Search over biaxial strain in the (0001) plane for a specified volume per atom of Li2ZrF6 (P-31m)

Using CHGNet 0.3.0 in the chgnet package, runs on Li2ZrF6 (P-31m) are made at several values of biaxial strain in the (0001) plane until the volume per atom comes to 11.74 Å³, within 0.01 Å³. The accessible settings are limited to -1, -0.5, 0, +0.5 and +1 %, and the answer is therefore confined to these values.

At 0 %, the result was 11.68 Å³.
Since the value so far is too low and stretching a crystal usually gives it more volume, the search continued with +1 %. This run gave 11.80 Å³.
According to a linear estimate based on the last two runs, the target lies at about +0.50 %. The nearest possible setting is +0.5 %, and it gave 11.73 Å³.
This result falls within the accepted tolerance around the target of 11.74 Å³. No further setting was tested.